Which of 9 crystals of space group P3m1 has a minimum direct gap of 0.988 eV, within 0.060 eV? We calculate the minimum direct gap for one candidate at a time, with HSEsol in VASP 6.6.1. The crystal structures come from an earlier relaxation with PBEsol.

For all candidates the mean atomic mass is known in advance. Here it is:

```
candidate    mean atomic mass (u)
Ga2AsP                       61.3
MgZn2Pb3Te6                 128.5
Al2InP3                      43.6
Al2InSbAs2                   73.4
Sc5BN6                       26.6
GaBSbP                       58.3
MgZnCd2O4                    47.3
ZnCdO2                       52.4
Si3PbC4                      42.4
```

We draw on earlier results for crystals of space group P3m1. In these, a higher mean atomic mass mostly means a smaller minimum direct gap. That steers the choice.

1. First we calculate Si3PbC4. We get 2.104 eV.
2. The result lies above the target. The next candidate needs a higher mean atomic mass. We take Al2InSbAs2 (73.4 u) and get 1.018 eV.

Al2InSbAs2 gives 1.018 eV, which meets the target of 0.988 eV. We stop after two runs.